Films with (10-10) faces: selection by ionisation energy

Calculations with rSCAN in GPAW are made for one candidate at a time to find which of 8 films with (10-10) faces has an ionisation energy of 5.5 eV to within 0.1 eV. All structures were first relaxed with PBEsol and then used as input.

Earlier calculations give the following values of band gap for the candidates.

| candidate | crystal structure | film | band gap (eV) |
|---|---|---|---|
| Sc2GaInO6(10-10) | P-3m1 | 11.7 Å | 2.48 |
| Ge(10-10) | P6_3/mmc | 10.4 Å, H-capped | 0.93 |
| GaInCu2O4(10-10) | P-3m1 | 10.9 Å | 0.63 |
| GaP(10-10) | – | 10 Å, P at the surface | 1.67 |
| AlP(10-10) | wurtzite | 16.7 Å | 2.13 |
| LiGaS2(10-10) | P-3m1 | 18.3 Å | 1.70 |
| GaAs(10-10) | wurtzite | 3.5 Å | 2.06 |
| BP(10-10) | wurtzite | 8.3 Å | 0.86 |

For films with (10-10) faces, earlier results link a larger band gap to a mostly higher ionisation energy. The next candidate is chosen on that basis.

1. Run 1: GaInCu2O4(10-10), 5.2 eV.
2. This is too low, so a crystal with a larger band gap is next: Ge(10-10), with 0.93 eV. It gives 4.5 eV.
3. The value for Ge(10-10) went the wrong way, which shows that band gap is not all that counts. The search proceeds. Since the result is below target, GaAs(10-10) is chosen for its larger band gap of 2.06 eV. It gives 5.6 eV.

This is the crystal that was looked for, and the search ends.